Out of 13 crystals of space group P-62m we seek one whose density is 5.45 g/cm³ to within 0.30 g/cm³, computing the density for one candidate at a time with PBEsol in the unnamed code. The mean atomic mass of each candidate is already known and is listed below.

| candidate | mean atomic mass (u) |
|---|---|
| Ca2AsH3O6 | 21 |
| Mg6Se5S | 48 |
| W6Si2Ge | 137 |
| ZrPdSi | 75 |
| Cd6SeS5 | 76 |
| YMgGa | 61 |
| ScHf5 | 156 |
| Sc3Al3Ga2Ru | 51 |
| Ni6Ge2P | 59 |
| Ti3Ta3SiGe2 | 96 |
| HfTiSi | 85 |
| Ca2PH3O6 | 18 |
| CaF2 | 26 |

Among crystals of space group P-62m, a higher mean atomic mass has mostly gone together with a higher density in earlier results. The search uses this as a guide.

The first run is for CaF2 and gives 3.60 g/cm³.

Since the value is too low, the next crystal should have a higher mean atomic mass. The choice is Mg6Se5S, at 48 u, and it yields 4.00 g/cm³.

Assuming a linear relation through the last two results, the target corresponds to a mean atomic mass of about 128 u. The remaining candidate closest to this is W6Si2Ge, with a mean atomic mass of 137 u, and it yields 15.45 g/cm³.

A straight line through the last two results puts the target at a mean atomic mass of about 59 u. Of the remaining candidates, Ni6Ge2P comes nearest (59 u), and it gives 8.60 g/cm³.

The value is too high, so the search turns to a lower mean atomic mass: Sc3Al3Ga2Ru, at 51 u, gives 4.87 g/cm³.

The search is concluded at this step. Given the rule that guided it and the values obtained, the mean atomic mass sought lies between 51 u and 59 u. Among the candidates that have not been tried, there is none in this range. For comparison, the closest result was that of Sc3Al3Ga2Ru, at 4.87 g/cm³, after five runs in total.